The aim is to find which of 11 crystals that contain cadmium has a mean nearest-neighbour distance of 2.554 Å, within 0.030 Å. The mean nearest-neighbour distance is calculated with r2SCAN in VASP 6.6.1, one candidate at a time. The table below gives the known mean atomic mass of every candidate.

| candidate | mean atomic mass (u) |
|---|---|
| ZnCdSe2 (Cm) | 83.9 |
| Mg3Be3Cd2S8 (Cmm2) | 36.3 |
| ZnCd7Se8 (P3m1) | 92.8 |
| ZnAl3GaCdO8 (R3m) | 32.6 |
| ZnCd3S4 (Cm) | 66.4 |
| Cd2TeS (R-3m) | 96.1 |
| Cd2SiGeAs4 (I-4) | 78.2 |
| CdSe (wurtzite) | 95.7 |
| InCdAgSiSe4 (I-4) | 84.9 |
| Cd3BN3 (P4/mmm) | 55.7 |
| MgCd4HgSe4S2 (Cm) | 87.9 |

The search is guided by a trend seen in earlier results for crystals that contain cadmium, where a higher mean atomic mass mostly comes with a larger mean nearest-neighbour distance. The first candidate is Mg3Be3Cd2S8, and its mean nearest-neighbour distance comes out as 2.289 Å. The value is below the target. The next candidate therefore has a higher mean atomic mass: ZnCd3S4, at 66.4 u, gives 2.441 Å. A straight line through the last two results puts the target at a mean atomic mass of about 88.8 u. Of the candidates left, MgCd4HgSe4S2 (87.9 u) comes nearest, and it gave 2.569 Å. That value is close enough to the target of 2.554 Å, so this crystal is the one sought.